### Search over biaxial strain in the (0001) plane for a specified elastic constant C11 of SrAlGeH (P3m1)

The aim is to find the biaxial strain in the (0001) plane that brings the elastic constant C11 of SrAlGeH (P3m1) to 127 GPa, within a tolerance of 1 GPa. The calculations are carried out with PBEsol in Quantum ESPRESSO. It should be recorded that runs were possible at -1, 0, +1 and +2 % and at no other settings.

Starting at 0 %, the calculation yielded 145 GPa. As the value is too high and the direction is not yet known, a second point was calculated at +2 %. The result was 127 GPa. This result falls within the accepted tolerance around the target of 127 GPa. No further setting was tested.